This search covers 12 crystals of space group R3 that contain oxygen. The goal is a band gap of 1.2 eV, within 0.1 eV. Each candidate is calculated in turn with revPBE in GPAW. The crystal structures were relaxed with PBE before these calculations.

Below is the mean atomic mass of each candidate, known before the search.

\begin{tabular}{lr}
\hline
candidate & mean atomic mass (u) \\
\hline
KLiNb2O6 & 33 \\
Li7TaO6 & 23 \\
NaLiHfWO6 & 49 \\
NaLiNb2O6 & 31 \\
Li7BiO6 & 25 \\
GaIn3O6 & 51 \\
Li2TaVO6 & 34 \\
Ga3InO6 & 42 \\
Mg2TiGeO6 & 27 \\
Cd2GeSnO6 & 51 \\
KLiTaNbO6 & 42 \\
AlIn3O6 & 47 \\
\hline
\end{tabular}

For crystals of space group R3 that contain oxygen, earlier data link mean atomic mass and band gap in opposite directions. A higher mean atomic mass mostly comes with a smaller band gap. The search follows this link.

Candidate one is NaLiHfWO6. Its calculated band gap is 2.8 eV. The value is too high. The next crystal, GaIn3O6, has a higher mean atomic mass of 51 u. The result is 1.2 eV. The search is complete after two runs. This crystal meets the target.